This page records a search for the share of Ge replaced by Pb at which the lattice parameter c of Ge3SnSe2S2 (Pm) comes to 5.592 Å, with a tolerance of 0.020 Å. All runs use PBEsol in GPAW. The set of possible runs is fixed: 0, 33.3, 66.7 and 100 %.

At 33.3 %, the first value obtained is 5.810 Å. The value is too high, but one run alone does not tell us which way to move. A second run at 100 % gives 6.006 Å. The last step went the wrong way, so the next run is at 0 %, on the other side. It gives 5.593 Å. That is close enough to the target of 5.592 Å, and the search stops after three runs.

Summary of runs, earliest first:

| share replaced (%) | c (Å) |
|---|---|
| 33.3 | 5.810 |
| 100 | 6.006 |
| 0 | 5.593 |